Search among films with (11-20) faces for a target ionisation energy

We search 13 films with (11-20) faces for an ionisation energy of 5.696 eV within 0.060 eV. The ionisation energy of each candidate is calculated separately with PBEsol+D3(BJ) in GPAW. Before these calculations, the structures were relaxed with PBE. The table below gives the band gap of each candidate. All values come from earlier calculations.

| candidate | crystal structure | film | band gap (eV) |
|---|---|---|---|
| LiCuCl2(11-20) | P3m1 | 5.8 Å | 2.3 |
| In2AsP(11-20) | R3m | 4.3 Å | 1.7 |
| Ga2InSb2As(11-20) | P3m1 | 8.8 Å | 0.7 |
| Cd2SeS(11-20) | P3m1 | 8.6 Å | 1.6 |
| ZnSiN2(11-20) | R3m | 6.1 Å | 1.4 |
| ZnCdSeS(11-20) | P3m1 | 8.2 Å | 1.8 |
| AlH3(11-20) | R-3c | 9.0 Å | 1.8 |
| HgZnTe2(11-20) | R3m | 4.5 Å | 1.7 |
| CaAl2Ge2(11-20) | P-3m1 | 8.4 Å | 0.4 |
| InAuTeSe(11-20) | R3m | 9.1 Å | 0.7 |
| Zn2SeS(11-20) | P3m1 | 4.0 Å | 3.0 |
| CdHgTeS(11-20) | P3m1 | 8.9 Å | 1.1 |
| AlBAs2(11-20) | R3m | 13.0 Å | 0.2 |

For films with (11-20) faces, earlier results link the band gap to the ionisation energy. Those with a larger band gap mostly have a higher ionisation energy. The search makes use of this trend. The search starts with AlH3(11-20), which gives 6.496 eV. This result is too high, so the next candidate should have a smaller band gap. It is CdHgTeS(11-20), with a band gap of 1.1 eV, and gives 5.582 eV. Drawing a straight line through the last two results gives a band gap near 1.2 eV. ZnSiN2(11-20), with a band gap of 1.4 eV, is the nearest candidate left and yields 5.721 eV. The result agrees with the target of 5.696 eV within the tolerance. This crystal is the one looked for.